## Finding a target mean nearest-neighbour distance among crystals that contain antimony

Question: which of 14 crystals that contain antimony has a mean nearest-neighbour distance of 2.626 Å, within 0.030 Å? The mean nearest-neighbour distance is calculated with PET-OMat-S in UPET 0.3.1, one candidate at a time. The table gives the mean atomic mass, known for all candidates.

```
candidate    structure  mean atomic mass (u)
Si3Sb4            P31c                    82
AlGa2Sb2N         Imm2                    71
GaInSbP             Pm                    84
AuSb2         fluorite                   147
Mn2Cu2SbAs        P4mm                    72
AlIn3Sb4           R3m                   107
InAu4Sb             R3                   171
In5Sb2As2P          Cm                   100
KCdSb           P6_3mc                    91
AlSbPN            P3m1                    48
InB2Sb3           Imm2                    84
Al3Ga4InSb8         Pm                    91
AlSb              Cmcm                    74
HfFe2MoSb2         R3m                   105
```

Earlier results for crystals that contain antimony show a trend. Those with a higher mean atomic mass mostly have a larger mean nearest-neighbour distance. This guides the choice.

KCdSb is calculated first. It gives 3.082 Å.

The last result is too high. So a crystal with a lower mean atomic mass is next: AlGa2Sb2N, with 71 u. It gives 2.343 Å.

From the last two results, a straight line gives a mean atomic mass of about 79 u. The candidate Si3Sb4, at 82 u, is nearest. It gives 2.632 Å.

This crystal matches the target 2.626 Å. The search stops after three runs.